This search looks for the biaxial strain in the (010) plane at which the density of SiCO4 (P2_1) equals 2.694 g/cm³ within 0.008 g/cm³. Each run is an r2SCAN calculation in VASP. The available settings are 0, +0.8, +1.6 and +2.4 %. I cannot run the calculation at any other value.

The run at +0.8 % comes first and gives 2.679 g/cm³. At this point the result was too low. It is known that stretching a crystal usually lowers its density, so the next run used 0 % and gave 2.718 g/cm³. This search found no setting within the tolerance. The target, 2.694 g/cm³, lies between the results of the neighbours 0 % and +0.8 %. I keep +0.8 % as the closest, with 2.679 g/cm³, and a linear estimate between the two gives about +0.49 %.